Search among crystals that contain germanium for a given band gap

Task: find which of 12 crystals that contain germanium has a band gap of 5.27 eV, within 0.20 eV. The band gap is calculated for one candidate at a time with PBE0@PBE in GPAW. Crystal structures come from a prior relaxation with PBEsol. The following table gives the mean atomic mass of every candidate, known in advance.

| candidate | structure | mean atomic mass (u) |
|---|---|---|
| SiGeO4 | Pmn2_1 | 27 |
| SiGe | R-3m | 50 |
| Si2Ge7Sn | Imm2 | 68 |
| Si3Ge3N8 | R3 | 30 |
| Hf2SiGeO8 | P-1 | 49 |
| MgGa2GeN4 | I-4 | 37 |
| SiGeSn2O8 | Cmm2 | 39 |
| SiGe3O8 | C2/m | 31 |
| SiGe3 | R3m | 61 |
| SiGe | P3m1 | 50 |
| SiGe | C2/m | 50 |
| Zr2SiGeO8 | I-4 | 34 |

Earlier results for crystals that contain germanium indicate that those with a higher mean atomic mass mostly have a smaller band gap, and the search uses this.

Starting with SiGeO4, the result is 5.62 eV. Next, with a higher mean atomic mass: Si3Ge3N8 (30 u), giving 5.32 eV. This crystal is the match, found after two runs.